Which of the films that contain yttrium has the wanted surface energy

Among 8 films that contain yttrium, we look for a surface energy of 0.807 J/m², within 0.040 J/m². Calculations with PET-OMat-S in UPET test the candidates one after another.

Earlier calculations give the mean nearest-neighbour distance of each candidate. The table lists them.

```
candidate        crystal structure    film  mean nearest-neighbour distance (Å)
YCoC2(010)                    Amm2   6.8 Å                               1.7975
Y2GaInN4(11-20)               R-3m   5.0 Å                               2.1514
YScO3(100)                    Pnma   5.7 Å                               2.0441
YScAlN3(100)                  C2/m  14.4 Å                               2.0614
YRh2Si2(100)                I4/mmm   6.0 Å                               2.5022
YMnAl(100)                  P4/nmm   8.4 Å                               2.6029
YN(001)                  rock salt   7.3 Å                               2.3656
YCdPt(110)                    I4mm   7.8 Å                               2.8797
```

We can use a trend here. Earlier results for films that contain yttrium show that the surface energy is mostly lower where the mean nearest-neighbour distance is larger. This points to the next candidate.

First up: YScAlN3(100), with a surface energy of 1.897 J/m². That is too high. So a crystal with a larger mean nearest-neighbour distance comes next: YCdPt(110), whose mean nearest-neighbour distance is 2.8797 Å. It gives 0.795 J/m². This is within the tolerance. It is the crystal we were looking for.